Tuning the minimum direct gap of MoS2 (R3m) by biaxial strain in the (0001) plane

Using PBE+D3(BJ) in GPAW, we looked for the biaxial strain in the (0001) plane at which the minimum direct gap of MoS2 (R3m) comes to 1.926 eV, allowing a deviation of 0.020 eV. Calculations are available only at -3, -2, -1 and 0 %, so the answer is limited to these settings.

A first calculation at -2 % yields 1.994 eV. Since the value is too high and one run cannot tell which way to go, we checked 0 % as well and found 1.751 eV. The last two runs, joined by a straight line, suggest roughly -1.4 %, and the nearest setting we could use, -1 %, yields 1.870 eV. None of the available settings gives a result within the tolerance of the target. The target, 1.926 eV, sits between the results at the adjacent settings -2 % and -1 %. The closer one is -1 %, at 1.870 eV, and linear interpolation places the target at roughly -1.5 %.